Finding a crystal with a given electron affinity among films that contain titanium

We want a crystal with an electron affinity of 4.167 eV, to within 0.100 eV, from a list of 12 films that contain titanium. The calculations, with r2SCAN in VASP, go one candidate at a time. The table below gives the band gap for each candidate, taken from earlier calculations.

```
candidate       crystal structure    film  band gap (eV)
TiZnO3(0001)                  R-3   4.6 Å           3.29
TiO2(11-20)                P6_222   9.5 Å           3.39
TiSnS4(110)                  Imma   7.5 Å           0.88
TiSi3C4(11-20)               P3m1   7.8 Å           1.00
K2TiF6(10-10)               P-3m1  19.8 Å           5.44
CaTiO3(001)                  Pnma  10.7 Å           3.11
TiWO5(100)                 Pmn2_1   9.4 Å           1.49
MgTi2O5(001)                 Cmcm  15.0 Å           2.69
ZrTiO4(010)                P2_1/m   5.8 Å           4.50
TiSiO4(010)                  Cmmm   9.4 Å           0.97
TiRuTe(110)          half-Heusler   8.6 Å           0.40
TiRhAs(110)          half-Heusler   4.1 Å           0.43
```

The choice of candidates is guided by what earlier results show for films that contain titanium: a larger band gap usually comes with a smaller electron affinity. The first candidate is TiSiO4(010), whose electron affinity comes out at 6.666 eV. Too high, so we move to a larger band gap. The choice is ZrTiO4(010), whose band gap is 4.50 eV, and its result is 3.310 eV. A straight line through the last two results puts the target at a band gap of about 3.60 eV. Of the candidates left, TiO2(11-20) comes nearest (3.39 eV), and it gives 4.176 eV. That result lies within the tolerance, which makes this crystal the one being sought. The search ends after three runs.